# Matching a chosen minimum direct gap within crystals that contain nitrogen

Aim: find among 12 crystals that contain nitrogen one whose minimum direct gap is 2.72 eV, within 0.10 eV. Candidates are run one by one with r2SCAN in the unnamed plane-wave code. Earlier calculations give the following values of mean nearest-neighbour distance for the candidates.

```
candidate	mean nearest-neighbour distance (Å)
Si4GePbN8 (Pm)	1.7656
ScGa5N6 (P3m1)	1.9614
ZnSiN2 (R3m)	1.7735
VZn2N3 (Cmc2_1)	1.8643
ScGaN2 (Pmmn)	2.1308
TiSi4GeN8 (Pm)	1.7492
Si3N4 (I-43d)	1.7436
AlGa2In3N6 (P3m1)	2.0015
MgGeSbN (P3m1)	2.1213
CuCSN (P6_3mc)	1.4687
AsNO (I2_12_12_1)	1.7379
SiPN3 (Amm2)	1.6601
```

The choice is steered by earlier results for crystals that contain nitrogen, in which mean nearest-neighbour distance and minimum direct gap mostly move in opposite directions, a larger mean nearest-neighbour distance going with a smaller minimum direct gap.

The first candidate is SiPN3, and its minimum direct gap comes out as 2.11 eV. The value falls short, so we pick CuCSN, with a smaller mean nearest-neighbour distance of 1.4687 Å. Result: 2.66 eV. This crystal meets the target of 2.72 eV, so no further candidates need checking.